# Share of Si replaced by Sn as a control parameter for the mean nearest-neighbour distance of SiGe (zinc blende)

This section determines which share of Si replaced by Sn brings the mean nearest-neighbour distance of SiGe (zinc blende) to 2.52 Å within 0.01 Å, using PW91 in GPAW. Calculations are available only at 0, 25, 50, 75 and 100 %.

The initial run is made at 25 % and gives 2.47 Å. This is too low, and a single run does not show which direction raises it, so a second run is made at 50 %. It gives 2.52 Å. This meets the target 2.52 Å within the tolerance, and no further run is needed.